This search goes through 11 crystals of space group P2/m that contain nitrogen to find one with an effective hole mass of 0.62 mₑ, within 0.01 mₑ. The effective hole mass is calculated with r2SCAN in VASP, one candidate at a time.

From earlier calculations we already know the band gap of each candidate. The table lists them.

```
candidate  band gap (eV)
YScAl2N4            1.04
ScInN2              1.97
YSc5N6              0.36
Y6ScGaN8            0.76
YSc4GaN6            0.72
YSc2N3              0.39
Al5InN6             4.20
Sc5InN6             0.92
Y5InN6              1.08
ScAlIn2N4           1.42
YAl2InN4            1.97
```

Earlier results for crystals of space group P2/m that contain nitrogen show that those with a larger band gap mostly have a larger effective hole mass. We can use this to guide the choice.

We begin with Y6ScGaN8. Its calculated effective hole mass is 0.42 mₑ. Because the result is too low, we choose ScInN2, whose band gap of 1.97 eV is larger. Its result is 0.62 mₑ. Here we have found the crystal we wanted, after two runs.